### Biaxial strain in the (0001) plane needed for a given mean nearest-neighbour distance of C (R-3m)

Which biaxial strain in the (0001) plane gives C (R-3m) a mean nearest-neighbour distance of 1.408 Å, within 0.003 Å? Runs with vdW-DF3-opt2 in Quantum ESPRESSO are used to find it. Runs are available only at -3.6, -2.4, -1.2 and 0 %.

At 0 %, the first run gives 1.425 Å. The last result was too high. The next setting was chosen on the side indicated by a known effect. That effect is that stretching a crystal usually moves its atoms apart. With -1.2 %, the value is 1.408 Å. This value lies close enough to the target of 1.408 Å. The search is complete.